## Finding a crystal with a given band gap among crystals that contain zinc

The target is a band gap of 2.15 eV, with a tolerance of 0.10 eV. There are 13 crystals that contain zinc to choose from. We calculate them one at a time, with HSE06@PBE in GPAW. Keep in mind how the structures were prepared. They were relaxed earlier with r2SCAN. The table below lists the mean atomic mass of every candidate. These values are already known.

| candidate | structure | mean atomic mass (u) |
|---|---|---|
| Zn6TeSe3S2 | P2 | 68.4 |
| Mg3ZnSe3S | Cm | 50.9 |
| ZnCd5Te6 | P31m | 116.1 |
| ZnCdSnO4 | Pmma | 51.5 |
| ZnCd3Se4 | Pmc2_1 | 89.8 |
| ZnSnN2 | Pna2_1 | 53.0 |
| MgZn4CdO6 | P2/m | 41.2 |
| ZnGeO3 | R-3 | 37.2 |
| Mg6ZnCdO8 | P2/m | 28.2 |
| MgZnSnO4 | Imma | 38.9 |
| Zn2SnTe2Se | Cm | 97.3 |
| ZnAg2SiSO3 | Pc | 48.7 |
| ZnCd2HgS4 | P3m1 | 77.4 |

Here is a useful pattern from earlier results. Among crystals that contain zinc, the band gap is mostly smaller when the mean atomic mass is higher. This guides the search. The first candidate is MgZn4CdO6. Its band gap comes out as 2.36 eV. The result is above what we want. We turn to ZnAg2SiSO3, which has a higher mean atomic mass of 48.7 u. Its calculation gives 2.10 eV. ZnAg2SiSO3 is the answer. It gives 2.10 eV, which meets the target of 2.15 eV. This took two runs.